### Selecting from crystals of space group Cmmm that contain oxygen by maximum zone-centre phonon frequency without LO shift

Out of 15 crystals of space group Cmmm that contain oxygen, one with a maximum zone-centre phonon frequency without LO shift of 938.2 cm⁻¹ is sought, within 10.0 cm⁻¹. Each candidate is calculated in turn with rigid-ion Morse in LAMMPS 22 Jul 2025. The bulk modulus of each candidate is known from earlier calculations:

```
candidate,bulk modulus (GPa)
BaSr2Ti3O9,166.5
Zr2Sn3O10,230.8
ZrSiO4,286.2
ZrGeO4,274.6
Ba2SrZr3O9,180.7
Ba2SrSn3O9,154.2
Sr3ZrTi2O9,171.4
SnSiO4,259.3
ZrTi3O8,234.1
Ba3Zr2SnO9,170.7
TiSiGe2O8,270.1
TiSiO4,267.9
Mg3ZnO4,173.3
Ba3Ti2SnO9,159.6
Ba2SrTi3O9,164.5
```

The search relies on a trend seen in earlier results for crystals of space group Cmmm that contain oxygen. Those with a higher bulk modulus mostly have a higher maximum zone-centre phonon frequency without LO shift. First comes Ba3Ti2SnO9, with a maximum zone-centre phonon frequency without LO shift of 696.2 cm⁻¹. That is too low, so the next candidate has a higher bulk modulus: TiSiO4, with 267.9 GPa. It gives 953.2 cm⁻¹. The last two results, on a straight line, point to a bulk modulus of about 261.6 GPa. Among those left, SnSiO4 is closest with 259.3 GPa. Its result is 938.8 cm⁻¹. The result meets the target value 938.2 cm⁻¹. This crystal is the one sought, found after three runs.